The question: which of 11 crystals that contain selenium has a band gap of 0.542 eV, within 0.050 eV? The band gap is calculated with MS2 in GPAW, one candidate at a time. These calculations use structures that were relaxed with r2SCAN. The table gives the known mean atomic mass of each candidate:

```
candidate	structure	mean atomic mass (u)
Cd5Hg3SeS7	P3m1	91.7
LiNbSe3	C2/m	67.4
Cu2AgPSe4	I-42m	72.7
ZnAlCuSe3	Cm	65.5
Hg4Se3S	P3m1	133.9
ZrWSn2Se4S4	C2/m	79.7
ScZnCuSe3	Cm	68.5
ZnAlAsSe	R3m	61.6
VCu3SeS3	R3m	52.1
K5CuSe3	P-62m	55.1
GeSb2Te2Se2	I-4m2	104.2
```

Earlier results for crystals that contain selenium show a trend. Those with a higher mean atomic mass mostly have a smaller band gap. We use this to guide the choice.

The first candidate is ZnAlCuSe3. Its band gap comes out as 0.898 eV. The result is too high. ZrWSn2Se4S4 has a higher mean atomic mass, namely 79.7 u. It comes out at 0.000 eV. The linear estimate from the last two results is a mean atomic mass of about 71.1 u. Among the remaining candidates, Cu2AgPSe4 is nearest, with 72.7 u. The result is 0.525 eV. This is the crystal we wanted. No further candidates are needed.